The question here is which of 10 crystals that contain nitrogen has a transverse speed of sound of 4.533 km/s, within 0.060 km/s. The transverse speed of sound is calculated for one candidate at a time with optB88-vdW in CP2K. The table below lists the volume per atom of each candidate, as known from earlier calculations.

```
candidate    structure  volume per atom (Å³)
GaN        zinc blende                  11.9
AgAsN2           I-42d                  13.5
HfVN2            P-6m2                  10.2
ZrHfCN            P3m1                  12.3
HfTiCN          P4/mmm                  11.0
YGaN2            P-4m2                  15.0
HfGeN2            R-3m                  13.0
Ag2AsPN4           I-4                  12.3
ZrGeN2            R-3m                  13.3
HfN          rock salt                  11.6
```

In earlier results for crystals that contain nitrogen, crystals whose volume per atom is larger mostly have a transverse speed of sound that is lower, which serves as a guide for the selection. For YGaN2, the first crystal calculated, the transverse speed of sound is 2.530 km/s. This is too low, so the next candidate should have a smaller volume per atom. The choice is HfTiCN, whose volume per atom is 11.0 Å³, and it gives 4.563 km/s. With this value the crystal meets the requirement, and no further candidates need to be calculated.